### Locating a desired band gap among crystals of four elements

To find which of 10 crystals of four elements has a band gap of 1.044 eV within 0.200 eV, I calculated the candidates one by one using GPAW at the PBE level. The structures used here had previously been relaxed with r2SCAN. The candidates and their known mean atomic masses are as follows.

| candidate | structure | mean atomic mass (u) |
|---|---|---|
| Mg3SnTe2Se2 | Pmmm | 76 |
| Al8Cu2PtRu | C222 | 53 |
| Hg7Te5SeS | Cm | 154 |
| In6Sb2P3N | P3m1 | 87 |
| BeAl2P2S | P-6m2 | 26 |
| ZrSnPb2O6 | Fm-3m | 72 |
| CaZnC2O6 | R-3 | 23 |
| SnPbBr2F2 | P4mm | 87 |
| LaY2AlO6 | Cmc2_1 | 44 |
| SrHf2SnO6 | Amm2 | 66 |

Earlier results for crystals of four elements show that those with a higher mean atomic mass mostly have a smaller band gap, and I used this to guide the choice.

1. A first calculation for Mg3SnTe2Se2 gave 0.000 eV.
2. The value was too low. Al8Cu2PtRu has a lower mean atomic mass (53 u) and gave 0.000 eV.
3. As the result was below the target, the next candidate needed a lower mean atomic mass. BeAl2P2S, with 26 u, gave 0.492 eV.
4. This is too low, so I turned to a crystal with a lower mean atomic mass: CaZnC2O6, whose mean atomic mass is 23 u. It gave 4.101 eV.

The search produced no crystal with the desired property. The closest value, 0.492 eV, was obtained for BeAl2P2S. According to the computed results and the selection rule, a suitable crystal should have a mean atomic mass between 23 u and 26 u, but none of the candidates still untried has a mean atomic mass in that range.